The goal is an ionisation energy of 5.08 eV, within 0.10 eV. We test 14 films with (010) faces one by one, using HSE06@PBE in GPAW. Before these calculations, all structures had been relaxed with r2SCAN. The table lists the band gap of each candidate, taken from earlier calculations.

```json
[
  {"candidate": "Al2PN(010)", "crystal structure": "Cm", "film": "5.2 Å", "band gap (eV)": 2.666},
  {"candidate": "MgPbS2(010)", "crystal structure": "Pmmn", "film": "17.1 Å", "band gap (eV)": 2.078},
  {"candidate": "AlIn2Sb2As(010)", "crystal structure": "Imm2", "film": "6.6 Å", "band gap (eV)": 0.786},
  {"candidate": "AlIn2P3(010)", "crystal structure": "Cc", "film": "3.5 Å", "band gap (eV)": 2.918},
  {"candidate": "KSeCN(010)", "crystal structure": "Pbcm", "film": "6.7 Å", "band gap (eV)": 4.696},
  {"candidate": "MgZn2O3(010)", "crystal structure": "Imm2", "film": "14.5 Å", "band gap (eV)": 3.373},
  {"candidate": "Ge2SnN4(010)", "crystal structure": "P2_1/m", "film": "4.8 Å", "band gap (eV)": 0.923},
  {"candidate": "SnSiO4(010)", "crystal structure": "Cmmm", "film": "12.9 Å", "band gap (eV)": 3.418},
  {"candidate": "SiGe(010)", "crystal structure": "Cm", "film": "5.9 Å, H-capped", "band gap (eV)": 2.120},
  {"candidate": "AlIn2As3(010)", "crystal structure": "Imm2", "film": "12.6 Å", "band gap (eV)": 1.500},
  {"candidate": "In2O3(010)", "crystal structure": "Pbcn", "film": "8.3 Å", "band gap (eV)": 1.646},
  {"candidate": "PbCl2(010)", "crystal structure": "Pnma", "film": "4.5 Å", "band gap (eV)": 4.267},
  {"candidate": "YNbO4(010)", "crystal structure": "C2/c", "film": "5.5 Å", "band gap (eV)": 5.948},
  {"candidate": "Na5LiC6(010)", "crystal structure": "Imm2", "film": "6.1 Å", "band gap (eV)": 4.595}
]
```

Among films with (010) faces, those with a larger band gap mostly have a higher ionisation energy, according to earlier results. The search uses this trend. First, PbCl2(010): the ionisation energy is 7.93 eV. Since the value is too high, we try AlIn2Sb2As(010). Its band gap of 0.786 eV is smaller. The result is 5.06 eV. This crystal matches the target of 5.08 eV. No further candidates are needed.